For CdO (rock salt), we look for the biaxial strain in the (111) plane that gives a volume per atom of 12.849 Å³ within 0.020 Å³, using PBEsol calculations in the unnamed plane-wave code. Runs are possible only at -1.5, -0.75, 0, +0.75 and +1.5 %, and the search therefore stays within this set.

The first run, at +0.75 %, gives 12.984 Å³. The current value is too high. Since stretching a crystal usually gives it more volume, the search moves to 0 %, which gives 12.898 Å³. The last two runs define a line that meets the target at roughly -0.43 %. We take the nearest setting, -0.75 %, and get 12.809 Å³. The target of 12.849 Å³ lies between the results for the neighbouring settings -0.75 % and 0 %, but neither result falls within the tolerance. The closest is -0.75 % with 12.809 Å³. A straight line between the two results reaches the target at about -0.41 %.